This search runs through 9 crystals that contain manganese, one calculation at a time, until one has a band gap of 2.64 eV, within 0.20 eV. All calculations use HSE06 in VASP 6.6.1. The atomic positions and cell shapes come from an earlier relaxation with LDA, a different method from the one used for the values themselves. The following table shows the mean atomic mass of each candidate, a property available before the search begins.

| candidate | structure | mean atomic mass (u) |
|---|---|---|
| HfTiMn2O6 | R3 | 43 |
| Mn2P2O7 | P2_1/c | 26 |
| MnTe | NiAs type | 91 |
| Mn2P2O7 | C2/m | 26 |
| MnSe | NiAs type | 67 |
| TiMnPb2O6 | P4/mmm | 61 |
| Li2MnO3 | C2/m | 19 |
| MnSe | rock salt | 67 |
| MnSe | I-4m2 | 67 |

Among crystals that contain manganese, a higher mean atomic mass has mostly gone together with a smaller band gap in earlier results, and the search makes use of this.

We start with Mn2P2O7 (C2/m). Its band gap is 4.55 eV.

To bring the value down toward the target, we take HfTiMn2O6, with a higher mean atomic mass of 43 u. Its result is 2.62 eV.

With this, the target of 2.64 eV is met within the tolerance, and the search among the crystals is over.